**Finding the biaxial strain in the (010) plane that gives LiAgS (Cmcm) the wanted band gap**

Here we search for the biaxial strain in the (010) plane that gives LiAgS (Cmcm) a band gap of 1.386 eV, within 0.010 eV. Each run is a calculation with PBEsol in CP2K 2026.2. Keep in mind that the structures were first relaxed with LDA, and only then were the values calculated with another method. The available settings are -2, -1, 0, +1 and +2 %, and runs can only be done at these values.

The first run, at +2 %, gives 1.409 eV. Here is what we know so far: the first run used the end of the range, and its value is too high. The remaining settings all lie on one side of it. Trying 0 % next, we get 1.304 eV. Since the results at 0 % and +2 % are on either side of the target, we pick +1 %, between the two. This gives 1.358 eV. So the search ends without a match. The target, 1.386 eV, lies between the results of the neighbouring settings +1 % and +2 %, and neither is close enough. Of the two, +2 % comes closest with 1.409 eV. If we join the two results with a straight line, it crosses the target at about +1.5 %.